The shear strain between [001] and [110] at which the Fermi velocity of LiAu (CsCl type) reaches 11.135 ×10⁵ m/s within 0.005 ×10⁵ m/s is sought. It is determined by PBEsol calculations with VASP. Results can be obtained at 0, +1.2, +2.4 and +3.6 % and at no intermediate or additional settings.

At 0 %, a value of 11.084 ×10⁵ m/s is obtained. A result below the target was obtained at the very first setting, which lay at one end of the range. Only one direction was therefore left open, and +1.2 % was run next, giving 11.097 ×10⁵ m/s. Not far enough yet. The next run is made further on, at +3.6 %, and gives 11.180 ×10⁵ m/s. A straight line through the last two runs reaches the target at about +2.3 %. The nearest available setting is +2.4 %, which gives 11.133 ×10⁵ m/s. Since the target is reached within the tolerance, the search is complete.